At which biaxial strain in the (0001) plane does the mean nearest-neighbour distance of Sc4Al3N7 (R-3m) come to 2.07 Å, within 0.01 Å? To answer this, PET-MAD-S 1.6 calculations are run in UPET 0.3.1 at several settings. The set of settings for which runs can be carried out is fixed to -4.5, -3, -1.5 and 0 %.

The search starts at 0 %, where the result is 2.13 Å.

A result that is too high can be corrected with a known relation, namely that stretching a crystal usually moves its atoms apart. Following it, the search continues at -1.5 %, which gives 2.11 Å.

The last two results define a straight line that reaches the target at about -4.5 %. Since the closest setting available is -4.5 %, the next run uses it and gives 2.07 Å.

This value matches 2.07 Å within the tolerance, which ends the search.